I look for a Debye temperature of 484.28 K, within 10.00 K, among 10 crystals of space group Pm. The calculations are done with PET-OMAD-S in UPET, one crystal at a time. For each candidate the mean nearest-neighbour distance is already available from earlier calculations. I list them here.

```
candidate    mean nearest-neighbour distance (Å)
TiNb2CN2                                   2.084
Zr5Hf3C2N6                                 2.259
Pt2Ir2Si3Ge                                2.414
Si7Pb                                      2.380
In4As3P                                    2.593
Zn3HgTeSe2S                                2.454
TiPt3Si4                                   2.456
Si3Ge2SnN8                                 1.788
Cd4Te2SeS                                  2.625
ZrTi3Si2Ge2                                2.541
```

For crystals of space group Pm, I know from earlier results that the Debye temperature mostly falls as the mean nearest-neighbour distance rises. Where I need a lower Debye temperature, I pick a candidate whose mean nearest-neighbour distance is larger. I start with Pt2Ir2Si3Ge, whose Debye temperature comes out at 327.61 K. That is too low, so I turn to a crystal with a smaller mean nearest-neighbour distance: Zr5Hf3C2N6, at 2.259 Å. It gives 563.87 K. A linear estimate from the last two runs gives a mean nearest-neighbour distance of about 2.311 Å. The closest candidate still available is Si7Pb, at 2.380 Å, and it comes out at 390.16 K. After three runs, I have to stop the search here. From the results so far and the rule that guided it, the crystal I want should have a mean nearest-neighbour distance between 2.259 Å and 2.380 Å, but none of the candidates I have not yet tried falls in that range. The closest I came was Zr5Hf3C2N6, with 563.87 K.